The task is to find the pressure at which Ga2TeS (P4/mmm) has a Fermi velocity of 8.98 ×10⁵ m/s, to within 0.01 ×10⁵ m/s. The calculations use LDA in GPAW 26.7.0. These calculations start from structures that had already been relaxed with r2SCAN. Only the following settings are available for runs: 0, 1, 2, 3 and 4 GPa.

The first run, at 0 GPa, gives 8.85 ×10⁵ m/s. An initial calculation at the limit of the range gave a value below the target. Only settings in one direction are therefore left, and 1 GPa follows with 8.92 ×10⁵ m/s.

Drawing a straight line through the last two results, we expect the target near 1.9 GPa. We run at 2 GPa, the closest setting available, and obtain 8.98 ×10⁵ m/s. We have reached the target of 8.98 ×10⁵ m/s within the tolerance, which ends the search.